Which of these 13 crystals of space group P-4m2 that contain antimony has a maximum zone-centre phonon frequency without LO shift of 197.70 cm⁻¹, within 10.00 cm⁻¹? We calculate the maximum zone-centre phonon frequency without LO shift one candidate at a time with MACE-MPA-0 in MACE 0.3.16. From previous calculations we know the mean nearest-neighbour distance for every candidate. Here they are:

```
candidate   mean nearest-neighbour distance (Å)
GaInSb2                                    2.74
AlInSbAs                                   2.62
La2MoSbSe2                                 2.95
Al2SbP                                     2.48
AlInSbN                                    2.23
AlInSbP                                    2.55
SrNi2Sb2                                   2.69
AlGaIn2Sb4                                 2.74
B2SbP                                      2.08
InAlSb2                                    2.74
GaSbP2                                     2.46
Co3Cu3Sb2                                  2.66
In2Ni2SnSb                                 2.70
```

Among crystals of space group P-4m2 that contain antimony, a larger mean nearest-neighbour distance has mostly gone with a lower maximum zone-centre phonon frequency without LO shift in earlier results, so that is our guide here.

Our first calculation, for GaSbP2, gives 261.55 cm⁻¹. To bring the value down to the target, we chose a crystal with a larger mean nearest-neighbour distance, namely AlInSbAs at 2.62 Å. The result is 301.97 cm⁻¹. Contrary to the rule of thumb, AlInSbAs took us further from the target. Clearly the mean nearest-neighbour distance doesn't decide everything, and the search goes on. To bring the value down to the target, we chose a crystal with a larger mean nearest-neighbour distance, namely GaInSb2 at 2.74 Å. The result is 191.64 cm⁻¹. This is the one we were looking for, found after three runs.